Screening crystals that contain selenium by minimum direct gap

Which of 8 crystals that contain selenium has a minimum direct gap of 1.20 eV, to within 0.03 eV? The minimum direct gap is calculated for one candidate at a time, with HSEsol in VASP 6.6.1.

The mean atomic mass needs no calculation, as it is known for all candidates. It is shown in the table below.

```
candidate,mean atomic mass (u)
Zn3CdSe4 (P-4m2),78
ZnHgSeS (P3m1),94
CaMg3Se4 (Cm),54
CdHgSeS (P3m1),106
Pb2SeS (P-4m2),131
HgPbSeS (P3m1),130
GaCuSe2 (I-42d),73
Zn3HgSe4 (P-4m2),89
```

Previous work on crystals that contain selenium shows that a higher mean atomic mass mostly comes with a smaller minimum direct gap, which gives us a sensible order in which to try the candidates. Our first candidate, Zn3HgSe4, gives 1.45 eV. Too high. A higher mean atomic mass should help, so ZnHgSeS is next, with a mean atomic mass of 94 u. It gives 1.19 eV. The target of 1.20 eV is met within the tolerance, so this is the crystal we wanted.